The target is an in-plane stress of 1.7 GPa for Ba2HfS4 (I4/mmm). A deviation of up to 0.2 GPa is acceptable. We change the biaxial strain in the (100) plane and calculate with PBE in VASP 6.6.1. Keep in mind that only a few settings are available. They are -1.5, -0.75, +0.75 and +1.5 %.

Our starting point is -1.5 %. There the calculation gives -2.2 GPa. The current value is too low. Here the physics helps, since more stretching needs more tensile stress. The next setting is therefore -0.75 %. It gives -1.0 GPa. Let us use a straight line through the last two results. It suggests about +0.94 %. The closest setting we can run is +0.75 %. The result there is 1.0 GPa. From the last two runs, a linear estimate gives about +1.27 %. The nearest available setting is +1.5 %. It yields 1.8 GPa. This result is within the tolerance. No more runs are needed.

Every run we made so far appears in the table below. The runs are listed from first to last.

| strain (%) | in-plane stress (GPa) |
|---|---|
| -1.5 | -2.2 |
| -0.75 | -1.0 |
| 0.75 | 1.0 |
| 1.5 | 1.8 |